Finding the share of Ag replaced by Cd at which ZnAg (CsCl type) reaches a given mean nearest-neighbour distance

Using PBEsol in VASP, we search for the share of Ag replaced by Cd at which the mean nearest-neighbour distance of ZnAg (CsCl type) lies within 0.008 Å of 2.854 Å. Only the settings 0, 37.5, 50, 75 and 100 % are open to calculation, so the search proceeds over this list alone.

The first run, at 0 %, gives 2.700 Å. With the first setting taken from one end of the range, the value it gives is too low, and so the search can only continue in one direction. Moving on to 37.5 %, we obtain 2.712 Å. The last step went the right way but not far enough, so we continue further to 50 %. This gives 2.754 Å.

A linear estimate from the last two points puts the target at roughly 80 %, so the next run is at 75 %, the nearest setting we can use. It yields 2.803 Å. Since the last step helped but fell short, we go on to 100 %, which gives 2.856 Å. The result lies within the tolerance, and the search for 2.854 Å is complete after five runs.